The task is to identify which of 12 crystals of three elements has a Young's modulus of 127.3 GPa within 10.0 GPa. Candidates are calculated one after another with GFN1-xTB, using tblite.

The following table lists the volume per atom of the candidates as determined in earlier calculations.

```
candidate        volume per atom (Å³)
IrRu3O8 (C2/m)                 10.787
B2AsP (P-4m2)                  12.533
Al4GaAs5 (Imm2)                22.136
TiSi5N8 (F-43m)                 9.072
Si10GeSn5 (P2)                 24.367
NbW3S8 (P-6m2)                 16.929
AlB5P6 (P-6m2)                 17.721
Al3GaP4 (Pm)                   21.676
Al8As5P3 (Pm)                  21.509
B3P2N (P3m1)                   10.002
Si8GeC (Imm2)                  19.571
VW3S8 (Pmm2)                   16.519
```

The choice of the next candidate was guided by earlier results for crystals of three elements, according to which the Young's modulus mostly falls as the volume per atom rises.

For B2AsP, the first candidate, the Young's modulus is calculated to be 308.2 GPa. With the result above the target, Al8As5P3 is selected next for its larger volume per atom of 21.509 Å³. This yields 81.9 GPa. The straight line through the latest two results reaches the target near a volume per atom of 19.708 Å³. Si8GeC, whose volume per atom of 19.571 Å³ is the closest of the remaining candidates, is calculated next and gives 131.0 GPa. As this value lies within the tolerance of the target, the search among the crystals was concluded with this candidate.